Searching among crystals that contain aluminium for a given effective hole mass

Among 10 crystals that contain aluminium, which one has an effective hole mass equal to 0.79 mₑ, to within 0.05 mₑ? We answer this by calculating the effective hole mass of candidates in turn, using r2SCAN+rVV10 in VASP 6.6.1. The crystal structures had been relaxed beforehand with r2SCAN. For each candidate the band gap has been calculated before, and the values are listed in the table.

```
candidate             band gap (eV)
TaAl2PO8 (P2)                 4.068
LuAlO3 (P6_3/mmc)             4.122
AlB2P3 (I-4m2)                0.844
Sc6Al3Ga2InN12 (P-1)          1.651
Al4As2PN (Cm)                 0.379
Al2InN3 (Cmc2_1)              1.945
BaZrAl2O6 (P2_1/c)            4.600
YAl4N5 (I4/mmm)               1.147
Al7As6P (R3m)                 1.697
Al5BN6 (P3m1)                 4.669
```

For crystals that contain aluminium, earlier results indicate that the effective hole mass is mostly larger where the band gap is larger. We let this steer the search. We begin with Sc6Al3Ga2InN12, and its effective hole mass is found to be 0.65 mₑ. Since the value is too low, we choose Al2InN3, with a larger band gap of 1.945 eV, and obtain 0.76 mₑ. This is the crystal we were looking for, so the search ends here.